Finding the biaxial strain in the (110) plane at which CdZnS2 (P-4m2) has the volume per atom we want

Which biaxial strain in the (110) plane brings the volume per atom of CdZnS2 (P-4m2) to 21.94 Å³? We accept anything within 0.01 Å³. To find out, we run PBE+D3 in GPAW 26.7.0. The catch is that runs exist for -1, -0.5, 0, +0.5 and +1 % and for nothing in between.

Start with 0 %. The value comes out at 22.09 Å³.

The value came out too high. What we know is that stretching a crystal usually gives it more volume. So -1 % is the sensible next step. It gives 21.94 Å³. That is close enough to the target. The search took two runs.